# Matching a chosen minimum direct gap within a set of crystals that contain phosphorus

Which of these 11 crystals that contain phosphorus reaches a minimum direct gap of 1.6 eV, to within 0.1 eV? To find out, we run PBE calculations in FLEUR MaX-R8.1, one crystal after another. We started from structures that had been relaxed with PBEsol. To guide the choice, here is the known mean atomic mass of each candidate.

| candidate | structure | mean atomic mass (u) |
|---|---|---|
| Li3P | P6/mmm | 12.9 |
| ZnSnAsP | I2_12_12_1 | 72.5 |
| MgCd2AsP | P3m1 | 71.0 |
| Al4AsP3 | P-43m | 34.5 |
| K3P | Fm-3m | 37.1 |
| Ga2InP3 | I-4m2 | 57.9 |
| GaBSbP | P3m1 | 58.3 |
| SrLiIn3P4 | P-43m | 62.5 |
| Ga2AsP | R3m | 61.3 |
| AlGaAsP | Pmm2 | 50.7 |
| CaZn2P2 | P-3m1 | 46.6 |

Among crystals that contain phosphorus, a higher mean atomic mass has mostly gone with a smaller minimum direct gap in earlier results, and the search uses this to choose candidates. Our first calculation is for GaBSbP, with a result of 0.9 eV. Below target. Going to a lower mean atomic mass, we calculate Al4AsP3 (34.5 u) and get 1.3 eV. From the last two results, a linear estimate gives a mean atomic mass of about 16.6 u. Li3P, at 12.9 u, is the closest remaining candidate, and the calculation gives 1.6 eV. This is the crystal we were looking for, and the search ends here.